Which biaxial strain in the (0001) plane gives Ti2CN (R-3m) a density of 4.99 g/cm³, within 0.01 g/cm³? Runs with r2SCAN in GPAW settle the question. Calculations are available only at the following settings: 0, +1, +2 and +3 %.

The run at 0 % comes first and gives 5.14 g/cm³.

Because stretching a crystal usually lowers its density and the value so far is too high, +2 % is the setting to try next. It gives 4.99 g/cm³. The target of 4.99 g/cm³ is thus met within the tolerance, and the search stops here.